Tuning the uniaxial stress of Ti2VCN2 (P-3m1) by strain along [0001] under uniaxial stress

The uniaxial stress of Ti2VCN2 (P-3m1) is to reach -3.1 GPa, within 0.6 GPa, by choice of the strain along [0001] under uniaxial stress. Runs use PET-MAD-S 1.6 in UPET. The settings open to calculation are -1.6, -0.8, +0.8 and +1.6 %, and no others.

Starting at +1.6 % gives 5.5 GPa. The current value is too high. It is known that more stretching needs more tensile stress. The next setting is therefore +0.8 %, giving 2.7 GPa. By a straight line through the last two runs, the target lies near -0.86 %. At -0.8 %, the nearest available setting, the result is -2.7 GPa. The result is within the tolerance, and the search stops.

The table below gives every run in order of execution.

```
strain (%)	uniaxial stress (GPa)
1.6	5.5
0.8	2.7
-0.8	-2.7
```